The question is at which biaxial strain in the (001) plane the mean nearest-neighbour distance of CoNiSi4 (P4/mmm) reaches 2.326 Å, within 0.001 Å. I answered it with PBE calculations in VASP. Only the following settings are available for the runs: 0, +0.5, +1 and +1.5 %.

The run at 0 % is the starting point, and it yields 2.322 Å. At this point the result is too low. The physics helps here: stretching a crystal usually moves its atoms apart. So +0.5 % is the sensible next step, and it returns 2.326 Å. The result is within the tolerance around the target, which ends the search after two runs.